# A target work function among films with (110) faces that contain copper

Calculations with PBEsol in VASP are used to find which of 12 films with (110) faces that contain copper has a work function of 4.432 eV. Candidates are taken one by one, and a deviation of up to 0.030 eV is accepted.

Earlier calculations give the mean nearest-neighbour distance for each candidate, as listed below.

```
candidate      crystal structure                    film  mean nearest-neighbour distance (Å)
MnAlCdCu(110)               P4mm                   4.0 Å                               2.5860
CuTe(110)              rock salt                   3.8 Å                               2.5410
AlNiCu(110)                 I4mm                   6.2 Å                               2.4196
Cu2Au(110)                     –  8 Å, Au at the surface                               2.5176
AlNiCu2(110)                   –  8 Å, Ni at the surface                               2.4148
AlCuRu(110)         half-Heusler                   7.9 Å                               2.4254
TaAlCuIr(110)                  –  8 Å, Ta at the surface                               2.5581
Cu(110)                        –  8 Å, Cu at the surface                               2.4526
AlCo2Cu2(110)               Imm2                   4.1 Å                               2.3888
NiCuSi(110)         half-Heusler                   5.7 Å                               2.2855
Al4CuPt(110)                Cmme                   6.6 Å                               2.4688
Zr2CuPt(110)              P4/mmm                   4.7 Å                               2.6703
```

In films with (110) faces that contain copper, as earlier results show, the work function mostly falls as the mean nearest-neighbour distance rises: a larger mean nearest-neighbour distance goes with a smaller work function. This guides the search. NiCuSi(110) is calculated first. The result is 4.750 eV. The value lies above the target, so the next candidate needs a larger mean nearest-neighbour distance. AlNiCu2(110), with 2.4148 Å, gives 4.663 eV. That is too high, so the next candidate has a larger mean nearest-neighbour distance: Al4CuPt(110), with 2.4688 Å. It gives 4.513 eV. A straight line through the last two results puts the target at a mean nearest-neighbour distance of about 2.4980 Å. Of the remaining candidates, Cu2Au(110) comes nearest, with 2.5176 Å, and gives 5.056 eV. The rule of thumb fails for Cu2Au(110), whose result moved away from the target. The mean nearest-neighbour distance is only part of the picture. The search goes on. Since the value is too high, MnAlCdCu(110) is chosen next for its larger mean nearest-neighbour distance, 2.5860 Å. It gives 4.423 eV. That settles it: this is the crystal that was looked for.